### Work function across films that contain silver: finding a crystal with a set value

We are given 11 films that contain silver and need one with a work function of 4.39 eV, to within 0.04 eV. Candidates are calculated one by one using PBE in the unnamed plane-wave code.

Earlier calculations give the following values of mean nearest-neighbour distance for the candidates.

```json
[
  {"candidate": "ScAg2(110)", "crystal structure": "I4/mmm", "film": "5.0 Å", "mean nearest-neighbour distance (Å)": 2.846},
  {"candidate": "CoAgO2(11-20)", "crystal structure": "P6_3/mmc", "film": "7.2 Å", "mean nearest-neighbour distance (Å)": 1.931},
  {"candidate": "Sc2Nb2AgAu(010)", "crystal structure": "Cm", "film": "9.1 Å", "mean nearest-neighbour distance (Å)": 2.766},
  {"candidate": "Ni2AgAu(010)", "crystal structure": "C2/m", "film": "6.9 Å", "mean nearest-neighbour distance (Å)": 2.552},
  {"candidate": "Ni2Cu2Ag2SnSb(110)", "crystal structure": "–", "film": "9 Å, Sb at the surface", "mean nearest-neighbour distance (Å)": 2.607},
  {"candidate": "Li2MgZnAg4(10-10)", "crystal structure": "R-3m", "film": "3.9 Å", "mean nearest-neighbour distance (Å)": 2.657},
  {"candidate": "Co3Ag2Rh(11-20)", "crystal structure": "–", "film": "8 Å, Rh at the surface", "mean nearest-neighbour distance (Å)": 2.503},
  {"candidate": "Mg2Ti2InTlAg2(110)", "crystal structure": "–", "film": "10 Å, In at the surface", "mean nearest-neighbour distance (Å)": 2.857},
  {"candidate": "Co5Ag2(0001)", "crystal structure": "–", "film": "14 Å, Ag at the surface", "mean nearest-neighbour distance (Å)": 2.455},
  {"candidate": "Cu3Ag3Sb2(100)", "crystal structure": "–", "film": "9 Å, Ag at the surface", "mean nearest-neighbour distance (Å)": 2.693},
  {"candidate": "LaAl3Ag(100)", "crystal structure": "I4mm", "film": "8.7 Å", "mean nearest-neighbour distance (Å)": 2.756}
]
```

Since earlier results for films that contain silver show that a larger mean nearest-neighbour distance mostly comes with a smaller work function, the mean nearest-neighbour distance serves as a guide. Starting with Ni2AgAu(010), the calculation gives a work function of 4.64 eV. To bring the value down, Li2MgZnAg4(10-10) is calculated (mean nearest-neighbour distance 2.657 Å, larger): 3.48 eV. The last two results, joined by a straight line, point to a mean nearest-neighbour distance of about 2.575 Å. Nearest among those left is Ni2Cu2Ag2SnSb(110) (2.607 Å), which yields 4.29 eV. In this exercise the search finds no crystal. The results so far, read with the guiding rule, narrow the mean nearest-neighbour distance of the wanted crystal to the range from 2.552 Å to 2.607 Å. No untried candidate has a value in that range. The best result, 4.29 eV, belongs to Ni2Cu2Ag2SnSb(110).